Calculations with revTPSS in VASP serve to establish the pressure at which Al6CuIr (P-6m2) attains a volume per atom of 14.900 Å³, within 0.050 Å³. The available runs are restricted to the settings 0, 2.5, 5 and 10 GPa.

The search starts at 0 GPa, where the result is 15.214 Å³. It is known that pressure lowers the volume per atom. With the present value too high, the appropriate next setting is 5 GPa, and it gives 14.672 Å³.

Drawing a straight line through the two most recent results gives about 2.9 GPa for the target. The run at 2.5 GPa, the nearest available setting, gives 14.930 Å³. This meets the target within the tolerance, and the search is concluded.

For reference, the complete sequence of runs is tabulated below.

| pressure (GPa) | volume per atom (Å³) |
|---|---|
| 0 | 15.214 |
| 5 | 14.672 |
| 2.5 | 14.930 |